In this protocol the share of Ge replaced by Sn is varied until the mean nearest-neighbour distance of SiGe3S8 (C2), calculated with PBE in VASP 6.6.1, matches 2.196 Å within 0.005 Å. Only the settings 0, 33.3, 66.7 and 100 % are admissible in the runs, which means that the search proceeds over these values alone.

A first calculation at 66.7 % gives a value of 2.228 Å. The first value is above the target, and to learn which direction to take, we perform a second run at 33.3 %, where the result is 2.214 Å. Moving on in the same direction, as the last step did not go far enough, we calculate at 0 % and obtain 2.194 Å. With this value inside the tolerance, the search is complete after three runs. If the runs are interpolated, the setting at which the value is exactly 2.196 Å comes to about 3.3 %.